## Finding a crystal with a given defect formation energy among point defects in crystals that contain arsenic

I wanted to find which of 14 point defects in crystals that contain arsenic has a defect formation energy of 1.098 eV, within 0.100 eV, calculating the defect formation energy for one candidate at a time with MACE-MPA-0 in MACE 0.3.16.

For each candidate, the outward shift of the neighbours from earlier calculations is as follows.

\begin{tabular}{lrrr}
\hline
candidate & crystal structure & defect & mean outward shift of neighbours (Å) \\
\hline
Ga5Sb2AsP2 & Cm & As-on-Sb antisite (site 1 of 2), cell of 30 atoms & -0.131 \\
AlInAs2 & P-4m2 & In vacancy, −2.4\% biaxial strain in the (001) plane, cell of 31 atoms & -0.386 \\
Ta2AsP & Imm2 & Ta vacancy (next to 4 As and 2 P), cell of 35 atoms & -0.093 \\
Al2AsP & P3m1 & Al vacancy (site 5 of 6), cell of 47 atoms & -0.197 \\
Al3In3SbAs5 & Cm & As vacancy (next to 2 Al and 2 In), cell of 35 atoms & -0.433 \\
NiIrAs & P4/nmm & Ir-on-As antisite, cell of 24 atoms & 0.060 \\
Al5GaAs4P2 & Cm & Al vacancy (site 2 of 3), cell of 35 atoms & -0.169 \\
Al5GaSb4As2 & C2 & As-on-Al antisite (site 2 of 5), cell of 36 atoms & 0.077 \\
Cu6AsP & P4/mmm & As-on-Cu antisite (next to 4 As and 8 Cu), cell of 32 atoms & 0.064 \\
AlGaIn2As4 & R3m & Ga-on-Al antisite, cell of 32 atoms & 0.022 \\
Al2GaSb2As & Cm & Al vacancy (site 1 of 4), cell of 23 atoms & -0.286 \\
Ga2AsP & R3m & P-on-Ga antisite (next to 1 As and 3 P), cell of 28 atoms & -0.053 \\
Sr2Au2AsP & P-6m2 & Au vacancy (next to 3 P), cell of 23 atoms & -0.006 \\
TaNbAs2 & Imm2 & Ta-on-Nb antisite, −2.4\% biaxial strain in the (001) plane, cell of 36 atoms & 0.000 \\
\hline
\end{tabular}

For point defects in crystals that contain arsenic, earlier results show that a larger outward shift of the neighbours mostly goes with a lower defect formation energy, and I choose the next candidate on that basis. I started with the Ir-on-As antisite in NiIrAs and obtained 1.682 eV. To bring the value down, I picked the As-on-Al antisite in Al5GaSb4As2, with a larger outward shift of the neighbours (0.077 Å), and got 1.158 eV. This crystal is the one I was looking for.